To find at which strain along [110] under uniaxial stress the transverse strain of LiH (rock salt) comes to -0.16 %, within 0.03 %, we ran calculations with MACE-MPA-0 in MACE 0.3.16. Runs are possible at -3, -1.5, +1.5 and +3 % and at no other setting.

The search begins at -3 %. The result is 0.39 %. So far the result is too high. It is known that a crystal that is stretched in one direction usually shrinks across it, and this points to -1.5 % as the next setting. That run gives 0.18 %. The straight line through the last two points crosses the target at about +0.9 %. Running at +1.5 %, the closest available setting, gives -0.15 %. The value falls within the tolerance of the target, which completes the search in three runs.